Runs with optB86b-vdW in VASP are used to find the biaxial strain in the (010) plane at which WMo3S8 (Pmm2) reaches a band gap of 0.684 eV. A deviation of up to 0.040 eV is accepted. The geometries used here were relaxed with r2SCAN+D3(BJ) first. Calculations can be done for -1, 0, +1 and +2 % and for no other setting.

A run at 0 % comes first. It gives 0.865 eV.

Too high so far. To find the direction, we try +2 %. The result is 0.565 eV.

A straight line through the last two runs reaches the target at about +1.2 %. The nearest available setting is +1 %. It gives 0.751 eV.

Neither +1 % nor +2 % gives a result within the tolerance. Their results lie on either side of 0.684 eV. Of the two, +1 % comes closer, with 0.751 eV. A straight line through both results meets the target at about +1.4 %.